The question here is which of 10 crystals of space group P-4m2 has a mean nearest-neighbour distance of 2.14 Å, within 0.02 Å. The mean nearest-neighbour distance was calculated with LAK in VASP, for one candidate at a time.

The mean atomic mass of every candidate is known in advance and is listed below.

| candidate | mean atomic mass (u) |
|---|---|
| ScInN2 | 47 |
| MgCdTe2 | 98 |
| GaBP2 | 36 |
| Cd2SeS | 84 |
| Al2SbAs | 63 |
| Ba3Ca3GaBiO2 | 84 |
| Ga3InAs4 | 78 |
| In2PN | 69 |
| Zn2SeS | 60 |
| GaAlP2 | 40 |

The choice is guided by earlier results for crystals of space group P-4m2: those with a higher mean atomic mass mostly also have a larger mean nearest-neighbour distance.

A first calculation for GaAlP2 gives 2.38 Å. This is above the target, so we turned to GaBP2, whose mean atomic mass of 36 u is lower. Its result is 2.13 Å. This crystal therefore meets the requirement, and no further candidates need to be calculated.